Finding a crystal with a target shear modulus among crystals of three elements

Using MACE with MACE-MPA-0, we calculate the shear modulus of 10 crystals of three elements one by one until one comes to 194 GPa, within 4 GPa. For each candidate, the mean nearest-neighbour distance is known from earlier calculations and is shown below.

| candidate | mean nearest-neighbour distance (Å) |
|---|---|
| ZrMoS2 (Pmm2) | 2.5306 |
| TiVSi2 (Pmm2) | 2.5468 |
| Cd3PbTe4 (Pm-3m) | 3.1289 |
| MnAsS (Pnma) | 2.3659 |
| MgAu4Sn (F-43m) | 2.9551 |
| AlWS4 (Cmmm) | 2.3367 |
| HfRuB (P-62m) | 2.4221 |
| TaMo5N6 (C2/m) | 2.1744 |
| HgGeSb2 (R3m) | 2.7281 |
| Cu3Ag3Sn2 (Pm) | 2.7710 |

In earlier results for crystals of three elements, the mean nearest-neighbour distance and the shear modulus mostly moved in opposite directions, with a larger mean nearest-neighbour distance matching a lower shear modulus. This informs which candidate comes next.

We begin with Cd3PbTe4, which gives 18 GPa. The value is short of the target, so we pick AlWS4, whose mean nearest-neighbour distance is smaller at 2.3367 Å. The calculation gives 29 GPa. This is too low, so the next candidate has a smaller mean nearest-neighbour distance: TaMo5N6, with 2.1744 Å. It gives 192 GPa. This crystal falls within the tolerance and is therefore the match. The search took three runs.